The question is at which biaxial strain in the (100) plane the in-plane stress of TiSnPb2O6 (I4/m) reaches 5.63 GPa, within 0.60 GPa. Calculations with PET-MAD-S 1.6 in UPET answer it. Calculations are available only at -2, -1, +1 and +2 %, so the answer must be chosen from these settings.

The first run, at −2 %, gives −6.59 GPa. It is known that more stretching needs more tensile stress. The present value is too low, so the search moves to +1 % and obtains 2.89 GPa. From a linear estimate based on the last two runs, the target should lie near +1.9 %. The run at +2 %, the nearest available setting, gives 5.46 GPa. The target of 5.63 GPa is thereby reached within the tolerance, after three runs in total.